The aim is to find the share of Si replaced by Ge at which Si2As2O (Cmc2_1) has a lattice parameter b of 6.3047 Å, to within 0.0050 Å. The runs use PBE+D3 in SIESTA. The settings available for the runs are 0, 25, 50, 75 and 100 %, and no others.

Run one is at 75 %. It gives 6.3702 Å. That is too high. One run does not show which way to go, so a second run follows at 100 %. It gives 6.3840 Å. The last step went the wrong way, so the next run is on the other side, at 50 %. It gives 6.3476 Å.

The step helped but was too small. A run further along, at 0 %, gives 6.2813 Å. From the last two runs, a linear estimate points to 18 %. Rounding to the nearest available setting, we run at 25 % and obtain 6.3028 Å. That is within the tolerance, and the search ends after five runs.